**Fermi velocity as a selection criterion for crystals of space group P-3m1**

Which of 10 crystals of space group P-3m1 has a Fermi velocity of 11.427 ×10⁵ m/s, within 0.400 ×10⁵ m/s? The Fermi velocity is calculated for one candidate at a time with LDA in GPAW. Structural relaxation had been carried out earlier with PBEsol.

The candidates and their known mean atomic masses are listed here.

```
candidate  mean atomic mass (u)
ZrMoN2                    53.80
CuPtSn2                  124.01
Fe2Pt                    102.26
Pd2Pt                    135.97
Cu2Pt                    107.39
CoCuSn2                   89.97
FePd                      81.13
Ni2Pt                    104.16
Fe2N                      41.90
AgAu2                    167.27
```

The choice is guided by earlier results for crystals of space group P-3m1, in which a higher mean atomic mass is mostly accompanied by a higher Fermi velocity.

1. Starting with Ni2Pt, one obtains 2.784 ×10⁵ m/s.
2. With the result below the target, AgAu2 follows, having a mean atomic mass of 167.27 u, which is higher. Its result is 12.820 ×10⁵ m/s.
3. With the result above the target, Pd2Pt follows, having a mean atomic mass of 135.97 u, which is lower. Its result is 3.117 ×10⁵ m/s.

Outcome: no match found. The results gathered, taken together with the rule that steered the search, place the mean atomic mass of the wanted crystal between 135.97 u and 167.27 u. No remaining candidate has a mean atomic mass in that interval. Closest result: AgAu2, with 12.820 ×10⁵ m/s.